# Screening crystals that contain carbon by their band gap

We have 14 crystals that contain carbon. We want one with a band gap of 5.13 eV, give or take 0.20 eV. Each candidate is calculated separately with mBJ in VASP 6.6.1. Keep in mind how the structures were prepared. They were relaxed earlier with HSE06.

The mean atomic mass does not need to be calculated. The table below gives it for every candidate.

```
candidate   structure  mean atomic mass (u)
SiC              P3m1                 20.05
ZnCN2           I-42d                 26.35
Na2CO3       P6_3/mmc                 17.66
MgCN2            R-3m                 16.08
Al4C3            R-3m                 20.57
Ga4C3            R-3m                 44.99
MgZnC2N4         P2/m                 21.22
Li2CO3       P6_3/mmc                 12.31
NaLi3C2O6       P-3m1                 13.65
MgZn3C4N8        R-3m                 23.78
SiC               R3m                 20.05
Mg3ZnC4N8        R-3m                 18.65
Na4P3C4N         Pmm2                 20.58
MgZnC2N4   I2_12_12_1                 21.22
```

We can use earlier results for crystals that contain carbon. In these, a higher mean atomic mass usually comes with a smaller band gap. So the mean atomic mass helps us choose.

1. We start with Na4P3C4N. The calculation gives 3.09 eV.
2. The result is below what we want. We turn to Li2CO3, which has a lower mean atomic mass of 12.31 u. Its calculation gives 6.84 eV.
3. By a straight line through the last two points, the target lies near 16.08 u in mean atomic mass. MgCN2 (16.08 u) is nearest and gives 5.17 eV.

That is a match. The crystal meets the target of 5.13 eV, and the search ends after three runs.